# Searching films that contain potassium for a target ionisation energy

We have 17 films that contain potassium and want one whose ionisation energy is 7.33 eV, give or take 0.20 eV. The ionisation energy is calculated with PBE in GPAW, one candidate at a time.

From previous calculations we know the band gap for every candidate. Here they are:

```
candidate	crystal structure	film	band gap (eV)
KBH4(001)	F-43m	10.0 Å	5.77
K3Ag2Cl5(110)	–	11 Å, Ag at the surface	2.29
KMgSb(100)	P4/nmm	19.4 Å	1.03
RbKIBr(110)	P4/mmm	3.5 Å	3.91
KNaCl2(110)	–	8 Å, K at the surface	4.36
KCaCO3F(11-20)	P-6m2	5.2 Å	3.84
KCl(110)	CsCl type	16.3 Å	4.26
KClO4(001)	Pnma	11.2 Å	5.51
KAlF4(100)	I-4m2	7.3 Å	6.39
KTlI2(110)	P4/mmm	15.3 Å	2.45
KNaSe(001)	Pnma	8.8 Å	1.77
KYC4(010)	C2/m	3.9 Å	3.08
K2SiHF5(110)	–	12 Å, H at the surface	4.74
K2PdAs2(100)	Cmcm	6.6 Å	0.48
K2Si2Pb2O7(10-10)	P-3	14.9 Å	3.10
K2NaCl3(11-20)	P-3m1	8.6 Å	4.37
KSbSe2(001)	P2/c	18.8 Å	1.09
```

For films that contain potassium, past results suggest that a higher ionisation energy usually comes with a larger band gap. We pick candidates with that in mind.

1. We began with K3Ag2Cl5(110), whose ionisation energy comes out at 7.02 eV.
2. The value is too low, so we went for KTlI2(110), which has a larger band gap of 2.45 eV. It gives 5.26 eV.
3. With KTlI2(110), the value went the wrong way. So the band gap is only part of the picture, and we continue. Since we fell short, the next candidate is K2SiHF5(110), whose band gap is larger at 4.74 eV. It comes out at 5.85 eV.
4. Too low. Going to a larger band gap, we tried KAlF4(100) (6.39 eV) and got 9.07 eV.
5. From the last two points, a straight line suggests a band gap of about 5.50 eV. We picked KClO4(001), the closest remaining candidate at 5.51 eV, and got 7.34 eV.

This crystal meets the target of 7.33 eV, which completes the search.